For ZrHfTi2O8 (Pmm2), we search for the strain along [001] under uniaxial stress that brings the minimum direct gap to 2.23 eV within 0.01 eV. Each run is an AM05 calculation in VASP 6.6.1. Structural relaxation was done beforehand with PBEsol. Keep in mind that calculations can be run only at 0, +1.2, +2.4 and +3.6 %, so the answer has to be one of these settings.

A first run at 0 % yields 2.17 eV. Since the first run, at the very edge of the range, fell short of the target, the search could only move one way. The run at +2.4 % followed and returned 2.23 eV. With this result inside the tolerance, the search is complete. It took two runs in total.